## Tuning the volume per atom of KZn4AsO3 (P-6m2) by changing the share of Zn replaced by Mg

In this example, the question is at which share of Zn replaced by Mg the volume per atom of KZn4AsO3 (P-6m2) reaches 16.262 Å³, within 0.080 Å³. To answer it, we run calculations with WC in SIESTA. Before you choose, check which settings are available. The calculations exist only for 0, 25, 50, 75 and 100 %.

The first calculation, at 75 %, gives 17.335 Å³. This value is above the target, and one point alone does not show the direction to move. A second run at 50 % gives 16.874 Å³. From the last two runs, a linear estimate puts the target at roughly 17 %. We take 25 %, the nearest available setting, and obtain 16.657 Å³. Since the last step helped but did not go far enough, we continue to 0 %, which yields 16.272 Å³. Here the result matches the target of 16.262 Å³ within the tolerance, and the search ends.